### How the biaxial strain in the (100) plane can be chosen to give W4SeS7 (Cm) a set band gap

The question for W4SeS7 (Cm) is this: at which biaxial strain in the (100) plane does its band gap come to 1.579 eV, within 0.020 eV? Calculations with GFN1-xTB in tblite 0.8.0 will tell us. The crystal structures used here had been relaxed beforehand with PBE+D3(BJ). The only settings at which we can run the calculation are -3.6, -2.4, -1.2 and 0 %.

Starting at 0 %, we obtain 1.942 eV. A value that is too high at an end of the range tells us which way to go, since settings exist on one side only. The next step is −1.2 %, and this run gives 1.841 eV.

The straight line through the two most recent runs crosses the target at about −4.3 %. Taking the closest available setting, −3.6 %, we find 1.577 eV. The result therefore lies close enough to the target of 1.579 eV, and we stop after three runs.